Among 9 crystals that contain scandium, which has a band gap of 3.516 eV, within 0.040 eV? To find out, we calculated the band gap of one candidate at a time with PBE in GPAW 26.7.0.

Below, the candidates are listed together with their formation energy from earlier calculations.

```
candidate   structure  formation energy (eV/atom)
La2LuScO6        P3m1                      -3.329
SrScCuS3         Cmcm                      -1.630
Y9ScIn2N12       C2/m                      -1.378
ScGaCu2O4       P-3m1                      -1.816
RbScFeN2        P-4m2                      -0.459
ScMoN3           P4mm                      -0.678
ScZnTlC2        P-4m2                       0.670
ScPd5           F-43m                      -0.412
YSc2InN4       P4/mmm                      -1.229
```

For crystals that contain scandium, earlier results indicate that the band gap is mostly smaller where the formation energy is higher. The choice of candidates follows this trend. We started with Y9ScIn2N12, which gives 0.806 eV. This is below the target, so we turned to La2LuScO6, whose formation energy of -3.329 eV/atom is lower. Its result is 3.513 eV. This crystal satisfies the target of 3.516 eV, which ends the search.